We have 13 crystals of space group I4/mmm. We want one with a maximum zone-centre phonon frequency without LO shift of 863.4 cm⁻¹, give or take 30.0 cm⁻¹. Each candidate is calculated in turn, using r2SCAN in the unnamed plane-wave code.

We already know the mean atomic mass for every candidate. Here it is:

| candidate | mean atomic mass (u) |
|---|---|
| Ta2CuIr | 154.4 |
| MnCo5Ni2 | 58.4 |
| MnCo5Pd2 | 70.3 |
| Nb2Si2C3 | 39.7 |
| Sb2SeO2 | 70.9 |
| MnCo5Pt2 | 92.5 |
| Ta2CuRu | 131.6 |
| TiIr3 | 156.1 |
| TaMo2 | 124.3 |
| YC2 | 37.6 |
| InNiSn | 97.4 |
| HfTi2N3 | 52.7 |
| YAl4N5 | 26.7 |

We can use a trend seen in crystals of space group I4/mmm. Those with a higher mean atomic mass mostly have a lower maximum zone-centre phonon frequency without LO shift. We start with MnCo5Pd2. The result is 295.3 cm⁻¹. With the result below the target, the search moved to YAl4N5, whose mean atomic mass is lower at 26.7 u, and obtained 865.2 cm⁻¹. So this is the crystal that matches the target of 863.4 cm⁻¹. The search ends.